We want to know at which biaxial strain in the (001) plane the density of Ti4H5 (P-42m) reaches 3.94 g/cm³, within 0.01 g/cm³. We answer this with PBE calculations in Quantum ESPRESSO 7.5. Runs are available at -3, -1.5, 0, +1.5 and +3 % and at no other settings.

Starting at 0 %, we get a result of 3.99 g/cm³. The value obtained so far is too high. Since stretching a crystal usually lowers its density, the next run uses +3 %, which gives 3.90 g/cm³. At +1.5 %, the available setting closest to the linear estimate of +1.7 % from the last two runs, the result is 3.94 g/cm³. This is within the tolerance, so the search is complete.